The biaxial strain in the (001) plane is varied until the calculated minimum direct gap of Sr2HfTiO6 (Pmm2) comes within 0.1 eV of 2.4 eV. All runs use PBEsol in VASP. The admissible settings for a run are limited to -2.4, -1.2, 0, +1.2 and +2.4 %.

At 0 %, the first run yields 2.7 eV.

Since the value is too high and its dependence on the setting is not yet known, a further run is made at +2.4 %. It gives 2.4 eV. This result lies within the tolerance, and the search ended.